# Finding a crystal with the wanted minimum direct gap among crystals that contain nitrogen

Among 14 crystals that contain nitrogen, we want one whose minimum direct gap comes to 0.7 eV, within 0.1 eV. Calculations run one candidate at a time with WC in SIESTA 5.4.2. We took structures that had already been relaxed with PBEsol.

The table below lists the mean atomic mass of each candidate, which is already known.

```
candidate        mean atomic mass (u)
AlBN2 (P-4m2)                   16.45
ScGaN2 (R-3m)                   35.67
Sc4AlN5 (I4/m)                  27.68
ScAlN2 (P3m1)                   24.99
AlGaInN3 (Cm)                   42.26
Y3AlN4 (P3m1)                   43.72
Ga2CdGeN4 (I-4)                 47.56
Al3Ga5N8 (P3m1)                 33.85
Si2CN4 (Aea2)                   17.74
Y2ScInN4 (R3m)                  49.20
InSbAsN (R3m)                   81.38
CaSbCN (R3m)                    46.96
Y2GaN3 (P3m1)                   48.26
LaTaN2O (Fmmm)                  72.77
```

Among crystals that contain nitrogen, a higher mean atomic mass has mostly gone with a smaller minimum direct gap in earlier results. We use that to guide the choice.

The search begins with Y2ScInN4. Its minimum direct gap is 1.4 eV.

Being too high, this points towards a higher mean atomic mass. The candidate LaTaN2O, with a mean atomic mass of 72.77 u, gives 0.8 eV.

So this is the one, and no further candidates need checking.